We want to find the biaxial strain in the (001) plane at which the volume per atom of Sr2ZnWO6 (P2_1/c) comes to 13.08 Å³, to within 0.01 Å³, using PBE calculations in Quantum ESPRESSO. The calculations can be done at -0.75, 0, +0.75 and +1.5 % and at no other settings.

The search begins at 0 %, with a result of 12.91 Å³.

Our current value was too low. Physics helps here: stretching a crystal usually gives it more volume. That fixes the side of the next setting, +1.5 %, and the run there gave 13.08 Å³. The run at +1.5 %, giving 13.08 Å³, meets the target of 13.08 Å³. It took two runs.